## Effective hole mass across crystals that contain tellurium: locating a wanted value

Among 12 crystals that contain tellurium, we want one with an effective hole mass of 0.171 mₑ, give or take 0.020 mₑ. The calculations use PBEsol in GPAW 26.7.0 and treat one candidate per run. We start from the minimum direct gap of the candidates, taken from earlier calculations and collected in the table below.

<table>
<tr><th>candidate</th><th>structure</th><th>minimum direct gap (eV)</th></tr>
<tr><td>Na2Te</td><td>antifluorite</td><td>2.03</td></tr>
<tr><td>Mg3TeSe2</td><td>I-4m2</td><td>2.05</td></tr>
<tr><td>Zn4HgTe5</td><td>I-4</td><td>0.83</td></tr>
<tr><td>Mg3ZnCd4Te8</td><td>I-4m2</td><td>1.19</td></tr>
<tr><td>Mg3TeSe2</td><td>P6_3mc</td><td>1.68</td></tr>
<tr><td>MgZn2Te3</td><td>Imm2</td><td>1.53</td></tr>
<tr><td>Ge5Te3S2</td><td>Cm</td><td>0.41</td></tr>
<tr><td>AlInCu2Te4</td><td>I-4</td><td>0.56</td></tr>
<tr><td>Zn2TeS</td><td>P-4m2</td><td>0.91</td></tr>
<tr><td>Zn2CdTeSe2</td><td>P3m1</td><td>0.53</td></tr>
<tr><td>Cd6TeSeS4</td><td>R3</td><td>0.69</td></tr>
<tr><td>Zn5Te4Se</td><td>Imm2</td><td>1.07</td></tr>
</table>

In earlier results for crystals that contain tellurium, the effective hole mass has mostly been larger where the minimum direct gap is larger, so the minimum direct gap serves as a guide for picking candidates.

Our first calculation, for Zn5Te4Se, gives an effective hole mass of 0.199 mₑ.

Since the value is too high, we pick Zn2TeS, whose minimum direct gap is smaller at 0.91 eV. The calculation gives 0.231 mₑ.

With Zn2TeS, the value moved away from the target instead of toward it. The minimum direct gap alone does not decide the outcome, and we continue. Since the value is too high, we pick Cd6TeSeS4, whose minimum direct gap is smaller at 0.69 eV. The calculation gives 0.247 mₑ.

Here the rule of thumb fails: the result for Cd6TeSeS4 lies further from the target. The minimum direct gap is only part of the picture, and the search continues. Since the value is too high, we pick Zn2CdTeSe2, whose minimum direct gap is smaller at 0.53 eV. The calculation gives 0.176 mₑ.

Since this matches 0.171 mₑ within the tolerance, the search ends with this crystal.